Among 8 crystals of space group R3m that contain antimony, one with a volume per atom of 15.176 Å³ is sought. The tolerance is 0.700 Å³. Calculations use PBEsol in VASP and cover one candidate per run.

Known mean atomic masses of the candidates:

```
candidate	mean atomic mass (u)
B5SbP2N2	27
BiSb7	133
AlBSbN	43
MgAlSbTe	75
Al5Sb2P3	47
In5SbP2N2	79
AlSbAsN	59
GaIn6SbAs6	95
```

The choice of candidates relies on earlier results for crystals of space group R3m that contain antimony. There, the volume per atom mostly rises with the mean atomic mass. Those with a higher mean atomic mass mostly have a larger volume per atom.

The first candidate is GaIn6SbAs6. Its volume per atom comes out as 28.288 Å³.

The last result is too high. A crystal with a lower mean atomic mass is next. This is AlBSbN, with a mean atomic mass of 43 u. It gives 14.425 Å³.

The last two results define a straight line. It reaches the target near a mean atomic mass of 46 u. Al5Sb2P3 is the nearest candidate left, at 47 u. It gives 23.743 Å³.

After three runs, the search is closed without a result. By the guiding rule and the values obtained, the wanted crystal should have a mean atomic mass between 43 u and 47 u. No remaining candidate has a mean atomic mass in that range. The nearest value came from AlBSbN, at 14.425 Å³.